Finding the right strain along [0001] under uniaxial stress for the uniaxial stress of ZnCdO2 (P3m1)

For ZnCdO2 (P3m1), we want a uniaxial stress of 1.18 GPa (within 0.20 GPa) and ask which strain along [0001] under uniaxial stress gives it. Calculations with PBEsol in VASP 6.6.1 were used to find out. Only the settings -2, -1, +1 and +2 % were possible for the runs.

We started at -1 % and got -1.13 GPa.

Our current value is too low. From physics we expect that more stretching needs more tensile stress. Following that, we chose +2 %, and it gave 2.59 GPa.

A straight line through the last two runs reaches the target at about +0.9 %. The nearest setting we can use is +1 %, and it gives 1.24 GPa.

That is within the tolerance, so the search stops here.